A target electron affinity sought across films with (001) faces

Calculations with LDA in VASP are used to find, among 10 films with (001) faces, one whose electron affinity equals 5.0 eV within 0.1 eV. One candidate is calculated at a time. The geometries used here were obtained from an earlier relaxation with r2SCAN.

The band gap of each candidate is known from earlier calculations and is listed below.

| candidate | crystal structure | film | band gap (eV) |
|---|---|---|---|
| CuAgCl2(001) | – | 11 Å, Cu at the surface | 0.33 |
| GeO2(001) | P4_12_12 | 7.2 Å | 2.17 |
| AgCl(001) | – | 11 Å, Ag at the surface | 0.86 |
| TaInO4(001) | P2/c | 10.4 Å | 2.69 |
| CaZnF4(001) | I4_1/a | 11.0 Å | 4.87 |
| Y2HfO5(001) | Cmcm | 16.1 Å | 3.14 |
| Al4GeO8(001) | C2/m | 22.7 Å | 2.16 |
| CsAgCl2(001) | Cmcm | 8.3 Å | 2.56 |
| SiGe(001) | C2/c | 9.6 Å, H-capped | 0.46 |
| CsI3(001) | Pnma | 10.1 Å | 1.87 |

In earlier results for films with (001) faces, the electron affinity was mostly smaller when the band gap was larger. This tendency is used to select among the candidates.

For Al4GeO8(001), the first crystal calculated, the electron affinity is 4.7 eV.

Since the result is below target, CsI3(001) is chosen for its smaller band gap of 1.87 eV. It gives 4.2 eV.

CsI3(001) moved the result away from the target, showing that the band gap is not all that matters. Since the result is below target, AgCl(001) is chosen for its smaller band gap of 0.86 eV. It gives 5.0 eV.

After three runs, AgCl(001) is found to meet the target, with 5.0 eV.